### Search for the pressure that gives Rh2S3 (R-3c) a target mean nearest-neighbour distance

Sought: the pressure at which the mean nearest-neighbour distance of Rh2S3 (R-3c) reaches 2.3260 Å, within 0.0020 Å. This is answered by calculations with PBE in VASP 6.6.1. Runs can be performed at the following settings only: 0, 1.5, 3 and 6 GPa.

The search begins at 0 GPa, which gives 2.3592 Å.

The value so far is too high. Since pressure usually brings the atoms closer together, 1.5 GPa was run next. It gave 2.3499 Å.

A straight line through the last two runs reaches the target at about 5.4 GPa. The nearest available setting, 6 GPa, gives 2.3250 Å.

With this, the target of 2.3260 Å is matched within the tolerance. The search ends here.